At which biaxial strain in the (001) plane does the mean nearest-neighbour distance of Al2GaAs2P (Cm) come to 2.4152 Å, within 0.0020 Å? Calculations with PBE, run in VASP 6.6.1, are used to settle this. Runs are possible only at the following settings: -2.25, -1.5, -0.75 and 0 %.

A first calculation at -1.5 % yields 2.4038 Å. The latest result is too low. The next setting is taken from the side indicated by the fact that stretching a crystal usually moves its atoms apart, so the search proceeds to 0 %, where the value is 2.4204 Å. The linear estimate from the last two runs is about -0.47 %. Taking the nearest available setting, -0.75 %, the calculation gives 2.4121 Å. No available setting meets the tolerance. The target of 2.4152 Å lies between the results of the neighbouring settings -0.75 % and 0 %, but both miss it by too much. Of the two, -0.75 % comes closest with 2.4121 Å, and linear interpolation places the target at roughly -0.47 %.